**MgZnCdO3 (Cmc2_1): finding the share of O replaced by S that gives a target lattice parameter c**

To find the share of O replaced by S at which MgZnCdO3 (Cmc2_1) has a lattice parameter c of 6.244 Å, within 0.060 Å, a series of SevenNet-l3i5 calculations was run in SevenNet 0.13.0. Only the settings 0, 16.7, 66.7, 83.3 and 100 % were available for the runs.

The search begins at 16.7 %, with a result of 5.643 Å. This is too low, and a single run does not show which direction to go, so a second run is made at 0 %. It gives 5.312 Å. According to a straight line through the previous two runs, the target lies at about 47 %. At 66.7 %, the setting closest to this, the calculation gives 5.900 Å. The last step went in the right direction but not far enough, so the next run is at 83.3 %, further on. It gives 6.268 Å. This is within the tolerance of the target, so the search ends here. If one interpolates between the runs, 6.244 Å is obtained exactly at approximately 82.2 %.